### A screen of crystals that contain cadmium by c-axis lattice thermal conductivity at 300 K

The goal was to find, among 12 crystals that contain cadmium, a crystal with a c-axis lattice thermal conductivity at 300 K of 4.4 W/(m K), give or take 0.2 W/(m K). Candidates were calculated one by one with r2SCAN in the unnamed code. Before the search, the mean atomic mass was on hand for all candidates:

\begin{tabular}{lr}
\hline
candidate & mean atomic mass (u) \\
\hline
Cd3HgTe2Se2 (P3m1) & 118.87 \\
Zn2Cd2Te3Se (P3m1) & 102.17 \\
CdAg2SnTe4 (I-42m) & 119.66 \\
CdS (wurtzite) & 72.23 \\
Zn3CdSe4 (P-4m2) & 78.05 \\
Mg2ZnCdS4 (P3m1) & 44.33 \\
Cd2TeS (P-4m2) & 96.12 \\
Zn5Cd2S7 (R3m) & 55.44 \\
Cd3HgTe4 (P3m1) & 131.03 \\
Zn3CdTe2Se2 (P3m1) & 90.21 \\
Cd6Te3Se2S (P3m1) & 103.94 \\
Cd2HgTe3 (P3m1) & 134.70 \\
\hline
\end{tabular}

This rule held for crystals that contain cadmium in earlier results: those with a higher mean atomic mass mostly had a lower c-axis lattice thermal conductivity at 300 K. It shaped the order of the search. The calculation for Cd3HgTe4, the first candidate, gave 1.6 W/(m K). That was too low, so the next candidate had a lower mean atomic mass: Cd6Te3Se2S, with 103.94 u. It gave 2.8 W/(m K). A straight line through the last two results put the target at a mean atomic mass of about 67.82 u. Of the remaining candidates, CdS came nearest, with 72.23 u, and it gave 15.0 W/(m K). Joining the last two results with a straight line suggested a mean atomic mass near 99.78 u. Zn2Cd2Te3Se, at 102.17 u, was the nearest remaining choice and gave 2.3 W/(m K). According to a linear estimate, the target corresponded to a mean atomic mass of about 97.22 u. The best match left was Cd2TeS, at 96.12 u, giving 4.3 W/(m K). That was close enough to 4.4 W/(m K), so this crystal was the one the search had been looking for. It took five runs.